The aim is to find, among 14 crystals of space group Imm2, one with a mean nearest-neighbour distance of 2.0781 Å, within 0.0300 Å. Candidates are calculated one by one with LDA in SIESTA 5.4.2. For every candidate the mean atomic mass is known in advance:

| candidate | mean atomic mass (u) |
|---|---|
| Re2TeS3 | 99.4 |
| GaIn2Sb2As | 103.0 |
| Nb3WTe8 | 123.6 |
| Nb2VSnO8 | 40.3 |
| Ga3Sb2As | 87.9 |
| AlGa2N3 | 34.7 |
| Hf2SeS | 117.0 |
| AlGa2As3 | 65.2 |
| Zr2SeS | 73.4 |
| Al2BP3 | 26.3 |
| In3SbAs2 | 102.7 |
| Ta3SnS8 | 76.5 |
| AlGa2P3 | 43.2 |
| Ga4AsPN2 | 51.6 |

Earlier results for crystals of space group Imm2 show that those with a higher mean atomic mass mostly have a larger mean nearest-neighbour distance. This guides the choice of candidate.

For Ta3SnS8, the first candidate, the mean nearest-neighbour distance comes out as 2.4604 Å. Since the value is too high, AlGa2N3 is tried next for its lower mean atomic mass of 34.7 u. It gives 1.8946 Å. The last two results, joined by a straight line, reach the target at a mean atomic mass of about 48.3 u. Of those left, Ga4AsPN2 (51.6 u) is closest. It gives 2.0968 Å. The result lies within the tolerance, so this is the crystal being sought.